We search 12 films that contain silicon for one whose minimum direct gap equals 3.7 eV within 0.1 eV. Each candidate in turn gets a calculation with PBE in VASP 6.6.1. Earlier calculations give the mean nearest-neighbour distance of each candidate, as the following table lists.

| candidate | crystal structure | film | mean nearest-neighbour distance (Å) |
|---|---|---|---|
| Si2SnC3(100) | Imm2 | 9.7 Å | 1.897 |
| SiO2(0001) | P3_121 | 12.9 Å | 1.607 |
| Si2CN4(100) | Aea2 | 5.5 Å | 1.468 |
| CdSiN2(11-20) | R3m | 4.8 Å | 1.820 |
| Sc2Si2O7(110) | C2/m | 10.2 Å | 1.721 |
| MgSiAs2(010) | Pna2_1 | 12.6 Å | 2.412 |
| HfSiO4(110) | I4_1/amd | 7.0 Å | 1.731 |
| Si3Br(111) | – | 10 Å, H-capped, Br at the surface | 2.305 |
| CdSiAs2(11-20) | R3m | 4.2 Å | 2.386 |
| MgSiO3(100) | C2/m | 10.4 Å | 1.785 |
| Si5Te2O8(001) | – | 9 Å, Te at the surface | 1.718 |
| ZnSiP2(110) | I-42d | 17.2 Å | 2.277 |

Earlier results for films that contain silicon guide the search. In these crystals, the minimum direct gap is mostly smaller when the mean nearest-neighbour distance is larger.

1. The first candidate, Si5Te2O8(001), gives 1.6 eV.
2. A smaller mean nearest-neighbour distance should raise the value, so we try Si2CN4(100) (1.468 Å) and find 3.6 eV.

This value meets the target of 3.7 eV, so the search has found its crystal.